Aim: find the thickness of a film with (10-10) faces at which AlN (P6_3/mmc) has a minimum direct gap of 3.734 eV, within 0.004 eV. The runs use GLLB-SC in GPAW. The crystal structures had been relaxed beforehand with PBE. The set-up allows 5.7, 8.6, 11.5 and 14.3 Å only, so any answer has to come from one of these.

At 11.5 Å the calculation returns 3.725 eV. The value is below the target. With only one point the direction is unknown, so we try 5.7 Å, which gives 3.821 eV. Since the results at 5.7 Å and 11.5 Å bracket the target, we try 8.6 Å, which lies between them, and get 3.736 eV. That is within the tolerance of the target, so the search stops here after three runs.